Here is how I looked for the pressure that brings the change in volume per atom of Ba2SrO3 (P-3m1) to -2.6 %, within 0.2 %. All runs used SevenNet-l3i5 in SevenNet. Keep in mind that the calculations can only be done at 1, 2, 3 and 4 GPa.

Starting at 4 GPa, the calculation gave -4.8 %. After the first result came back too low at an end of the range, the search could only go one way. 2 GPa was next in line and returned -2.5 %. This lands close enough to the target of -2.6 %, and the search ended after two runs.